# Co3NiSi8 (Cmmm): finding the strain along [010] under uniaxial stress that gives the wanted uniaxial stress

The task: find the strain along [010] under uniaxial stress at which Co3NiSi8 (Cmmm) has a uniaxial stress of 1.50 GPa, within 0.30 GPa. We use r2SCAN in the unnamed plane-wave code for each run. Keep the available settings in mind. They are -2, -1, +1 and +2 %, and nothing in between.

First run: at -1 %, we get -1.55 GPa. With the value too low, we look to what we know: more stretching needs more tensile stress. This points to +1 %, which gives 1.44 GPa. That falls within the tolerance. We are done after two runs.